# Picking out one of the crystals that contain fluorine by its band gap

We're looking among 10 crystals that contain fluorine for one with a band gap of 9.5 eV, give or take 0.3 eV. Each candidate is calculated with PBE0 in VASP 6.6.1, one after the other. We took the structures as relaxed with PBEsol and then ran the calculations on them. The table gives the mean atomic mass for each candidate, which we have already.

```
candidate  structure  mean atomic mass (u)
Cs2RbInF6      Fm-3m                    58
K3TeF          Pm-3m                    53
Cs2CuSbF6     P4/mmm                    57
BaSrF4        P4/mmm                    50
ScF3       ReO3 type                    25
BaAgTeF       P4/nmm                    98
CsRbMnF6       F-43m                    43
SrCaF4        P4/nmm                    34
Ba3Y2O5F2     I4/mmm                    59
K2MnF6         Fm-3m                    27
```

We can lean on what is known for crystals that contain fluorine. There, those with a higher mean atomic mass have mostly shown a smaller band gap, and this guides the choice. Let's begin with CsRbMnF6. Its band gap is 6.2 eV. Too low. We go to a lower mean atomic mass and take ScF3, whose mean atomic mass is 25 u. That gives 9.6 eV. Since the result is within the tolerance of the target value, this is the crystal we wanted.